Which of 8 crystals that contain hafnium has a Young's modulus of 334 GPa, within 7 GPa? We answer this by calculating the Young's modulus with MACE-MPA-0 in MACE, one candidate after the other. The following table gives the volume per atom for each candidate, as obtained in earlier calculations.

```
candidate,volume per atom (Å³)
HfCr2WN4 (P3m1),9.75
Y4HfTi2SnO14 (C2/m),12.61
HfVSiC (R3m),13.72
Zr4HfCN4 (R-3m),12.28
HfNbV2N4 (P4/mmm),10.27
Li5HfAs2N (P4/mmm),14.66
HfSi2GeO8 (Pmm2),9.56
ZrHfPb2O6 (P4/mmm),14.64
```

For crystals that contain hafnium, earlier results suggest that the Young's modulus is mostly lower when the volume per atom is larger. The choice of candidates follows this trend.

The first candidate is HfVSiC, and its Young's modulus comes out as 154 GPa. Too low, so we choose a smaller volume per atom. The next candidate is HfSi2GeO8 (9.56 Å³), which gives 335 GPa. That settles it after two runs: this crystal is the one we were looking for.